Finding a target Debye temperature among crystals that contain indium

Using MACE-MPA-0 in MACE 0.3.16, we calculate the Debye temperature of 13 crystals that contain indium one at a time until one reaches 699.1 K, within 20.0 K. Previous calculations supply the mean nearest-neighbour distance for all candidates, which the table shows.

| candidate | mean nearest-neighbour distance (Å) |
|---|---|
| InCoNi (P3m1) | 2.52 |
| AlIn6As7 (Cm) | 2.62 |
| Sc8AlInN10 (P4/m) | 2.19 |
| Sc3In2N5 (Immm) | 2.26 |
| InCuGeSnO6 (R3) | 1.99 |
| AlGa2InBi2As2 (Pm) | 2.59 |
| In4As3P (Pc) | 2.63 |
| ScInCu2O4 (P-3m1) | 1.93 |
| Al4GaInN6 (Cm) | 1.92 |
| Al3InN4 (P-43m) | 1.95 |
| GaIn3As4 (P-43m) | 2.58 |
| Y2GaInN4 (Pm) | 2.12 |
| Li2LaIn (Heusler) | 3.06 |

The choice follows a trend seen in earlier results for crystals that contain indium. Those with a larger mean nearest-neighbour distance mostly have a lower Debye temperature. We start with AlGa2InBi2As2, whose Debye temperature comes out at 190.3 K. The value is too low. Next comes ScInCu2O4, whose mean nearest-neighbour distance of 1.93 Å is smaller, and it gives 365.7 K. The result falls short, so we pick Al4GaInN6, whose mean nearest-neighbour distance is smaller at 1.92 Å. We obtain 685.8 K. This is the crystal we are looking for, so the search stops here.